### A search through crystals that contain sodium for a wanted value of band gap

Calculations with G0W0@PBE in VASP, one candidate at a time, are used to find which of 10 crystals that contain sodium has a band gap of 8.0 eV, within 0.3 eV. Before these calculations, the structures were relaxed with a different method, LDA.

We already know the mean atomic mass of all candidates:

```
candidate         mean atomic mass (u)
NaInF4 (R-3m)                    35.63
NaICl2 (R-3m)                    55.20
NaTaSO2 (P4/mmm)                 53.60
NaLiTaVO6 (R3)                   35.78
NaGaF4 (R-3m)                    28.12
Cs2NaYF6 (Fm-3m)                 49.17
NaTlF4 (R-3m)                    50.56
NaYAsBr (R3m)                    66.68
NaLiNb2O6 (R3)                   31.17
NaYF4 (R-3m)                     31.31
```

We can be guided by a trend seen before in crystals that contain sodium: those with a higher mean atomic mass mostly have a smaller band gap.

The first candidate is NaYAsBr, and its band gap comes out as 2.9 eV. The result is below the target. The next candidate should have a lower mean atomic mass, so we take NaTlF4 (50.56 u) and obtain 5.3 eV. A straight line through the last two results puts the target at a mean atomic mass of about 32.42 u. Of the remaining crystals, NaYF4 comes nearest (31.31 u), and it gives 10.6 eV. Since the value is too high, we look for a higher mean atomic mass. NaLiTaVO6, at 35.78 u, gives 3.8 eV. The value falls short, which points to a crystal with a lower mean atomic mass. For NaInF4 (mean atomic mass 35.63 u) the calculation yields 7.8 eV. Since this crystal meets the target, the search is finished after five runs.